We look for a crystal with a shear modulus of 44 GPa, allowing 1 GPa. There are 11 candidates, all crystals that contain gallium. The calculations use PET-OMAD-S in UPET, one candidate at a time.

The formation energy of every candidate is known from earlier calculations. Here they are.

| candidate | structure | formation energy (eV/atom) |
|---|---|---|
| Al3Ga2Sb3As2 | Cm | −0.20 |
| Y2AlGa2N5 | I-4m2 | −1.01 |
| Ga2In3Sb4As | R3m | −0.10 |
| Y2Al2GaN5 | R3m | −1.12 |
| Al5Ga2As6P | Cm | −0.41 |
| Ga2Se3 | R-3c | −0.40 |
| GaAlP2 | P-4m2 | −0.48 |
| AlGa3Sb4 | P-43m | −0.12 |
| GaIn2Sb2As | Imm2 | −0.11 |
| Ga2HgTe4 | I-4 | −0.26 |
| Ga2In4As3P3 | Cm | −0.23 |

Earlier results for crystals that contain gallium help here. In these, the shear modulus is mostly lower when the formation energy is higher.

Start with Ga2In4As3P3. The result is 30 GPa. The value is too low. A lower formation energy should help, so we try Al5Ga2As6P (−0.41 eV/atom). It gives 37 GPa. The last two results give a straight line. The target lies at a formation energy of about −0.59 eV/atom. Of the candidates left, GaAlP2 is closest (−0.48 eV/atom). It gives 44 GPa. The result meets 44 GPa. This is the crystal we sought, found after three runs.